# Looking through sheets that contain tellurium for a target interlayer binding energy

Among 14 sheets that contain tellurium, one with an interlayer binding energy of 0.58 J/m², within 0.01 J/m², is wanted. The calculations are done with PBE+D3(BJ) in VASP, candidate by candidate. The layer spacing of each candidate is known from earlier calculations and is listed below.

| candidate | form | layer spacing (Å) |
|---|---|---|
| Bi2Te3 | parallel, Te over Te | 11.321 |
| In2Te3 | turned 180°, Te over Te | 10.905 |
| WTeS | turned 180°, S over W | 6.481 |
| VTe2 | parallel, Te over V | 6.721 |
| TiTe2 | turned 180°, Te over a deeper Te | 6.643 |
| Ce2TeI2 | parallel, I over I | 11.720 |
| TaTeS | turned 180°, S over Te | 6.886 |
| BiSbTeSe2 | parallel, Se over Sb | 10.019 |
| ScInTe2S | turned 180°, S over In | 9.607 |
| HfTe2 | parallel, Te over Hf | 6.846 |
| SnTeSe | turned 180°, Te over Se | 7.168 |
| ZrTe2 | parallel, Te over Zr | 6.887 |
| GaInTeSe | parallel, Se over a hollow | 8.382 |
| TiTeSe | parallel, Se over Ti | 6.497 |

The choice of candidate is guided by earlier results for sheets that contain tellurium, in which a larger layer spacing mostly came with a lower interlayer binding energy.

The search starts with Ce2TeI2, which gives 0.17 J/m².

The value lies below the target. We therefore choose a crystal with a smaller layer spacing, namely WTeS (6.481 Å), which gives 0.60 J/m².

The linear estimate from the last two results is a layer spacing of about 6.725 Å. The closest remaining candidate is VTe2, with 6.721 Å, and it yields 0.58 J/m².

This crystal is the one we were looking for, so the search ends after three runs.